This section searches 11 crystals that contain aluminium for a volume per atom of 12.55 Å³ ± 0.70 Å³. Calculations use PBE in CP2K 2026.2, one candidate at a time. Each candidate is listed with its known mean atomic mass.

\begin{tabular}{lrr}
\hline
candidate & structure & mean atomic mass (u) \\
\hline
AlIn3Sb2As2 & Cmm2 & 96 \\
ZrAlC2 & P4/mmm & 36 \\
Al7As3P4 & R3m & 38 \\
TiTaAlRu & P4mm & 89 \\
TiAlWC & P-6m2 & 68 \\
AlPd & CsCl type & 67 \\
AlP & wurtzite & 29 \\
ScAlN2 & P3m1 & 25 \\
Al2In4Sb3P3 & P3m1 & 81 \\
Al3Ga2As3N2 & Cm & 47 \\
ScAlN2 & C2 & 25 \\
\hline
\end{tabular}

Earlier results for crystals that contain aluminium show that those with a higher mean atomic mass mostly have a larger volume per atom. This guides the choice of candidates. The search starts with TiTaAlRu, which gives 16.14 Å³. Since the value is above the target, Al2In4Sb3P3 is chosen for its lower mean atomic mass (81 u). Result: 29.43 Å³. With Al2In4Sb3P3, the search moved away from the target, showing that mean atomic mass is not all that counts. Since the value is above the target, ScAlN2 (P3m1) is chosen for its lower mean atomic mass (25 u). Result: 12.55 Å³. This crystal fits the search, which ends after three runs.